## Screening crystals of space group C2/m that contain nitrogen for a target minimum direct gap

To find a crystal among 11 crystals of space group C2/m that contain nitrogen whose minimum direct gap equals 1.161 eV within 0.020 eV, we calculated the minimum direct gap candidate by candidate using LDA in VASP. Earlier calculations provide the volume per atom for each candidate, and these values are collected in the following table.

| candidate | volume per atom (Å³) |
|---|---|
| Y6ScInN8 | 13.4 |
| Sc2GaN3 | 10.4 |
| Y6GaInN8 | 13.2 |
| Sc3GaIn2N6 | 11.2 |
| Y6InBN8 | 14.3 |
| Sc2InN3 | 11.4 |
| Y2Sc2InN5 | 12.4 |
| Li2TaNbN4 | 10.0 |
| ScGaN2 | 10.1 |
| Sc2AlN3 | 10.1 |
| Sc2AlIn3N6 | 11.2 |

Since earlier results for crystals of space group C2/m that contain nitrogen show that a smaller minimum direct gap is mostly found where the volume per atom is larger, the search was directed accordingly.

For the first candidate, Y6GaInN8, we obtain a minimum direct gap of 0.822 eV.

This is below the target, so we turned to a crystal with a smaller volume per atom, namely Y2Sc2InN5 (12.4 Å³), which gives 1.163 eV.

The crystal thus meets the target of 1.161 eV within the tolerance and is the one the search was aimed at.